The task is to find the pressure at which the volume per atom of SiC (P6_3/mmc) reaches 14.0 Å³, within 0.1 Å³. Calculations with r2SCAN+rVV10 in VASP 6.6.1 answer it. The search is limited to 0, 2, 4 and 8 GPa. Runs cannot be made at any other setting.

The opening run uses 0 GPa. It yields 14.8 Å³. The value so far is too high. It is known that pressure lowers the volume per atom. The next setting is therefore 2 GPa. It gives 13.9 Å³. The result meets the target of 14.0 Å³ within the tolerance. The search stops after two runs. Interpolated between the runs, the value would be exactly 14.0 Å³ at about 1.78 GPa.